## The pressure that brings LiBS2 (R3m) to a chosen band gap

Which pressure puts the band gap of LiBS2 (R3m) at 0.910 eV, allowing 0.010 eV either way? Runs with PBE in VASP provide the answer. The calculations could be run only at 0, 2, 4, 6 and 8 GPa.

A first run at 0 GPa returns 1.059 eV. The first run sat at one end of the range of settings, and its result came out too high. That leaves settings on one side only. The next run, at 2 GPa, gives 0.979 eV. The last two runs define a straight line. It hits the target at roughly 3.7 GPa. At 4 GPa, the nearest setting, the value is 0.905 eV. The value falls within the tolerance. With three runs, the search is complete.